Setting the transverse strain of ZrHfGeN (R3m) by variation of strain along [0001] under uniaxial stress

Task: find the strain along [0001] under uniaxial stress at which ZrHfGeN (R3m) has a transverse strain of 0.6 % (tolerance 0.1 %). Calculations are run with PBEsol in VASP. The available settings are limited to -3, -1.5, +1.5 and +3 %.

Run 1, at +1.5 %: -0.6 %. The value so far is too low. Since a crystal that is stretched in one direction usually shrinks across it, the next setting was taken on the side this indicates: -1.5 %, which gave 0.6 %. This is within the tolerance, and the search ends.